Using GPAW and PBE+D3(BJ), we look for the biaxial strain in the (100) plane at which the calculated density of Mg2ZnCl6 (C2/m) equals 2.781 g/cm³, allowing a deviation of 0.006 g/cm³. You are limited to the settings -1, 0, +1 and +2 %, and no runs can be made at values in between.

A first run at −1 % gives a value of 2.818 g/cm³. Our current result is too high, and we know that stretching a crystal usually lowers its density. This tells us which side of the range to search, and the next run, with 0 %, gives 2.777 g/cm³. This meets the target of 2.781 g/cm³ within the tolerance, and the search is complete.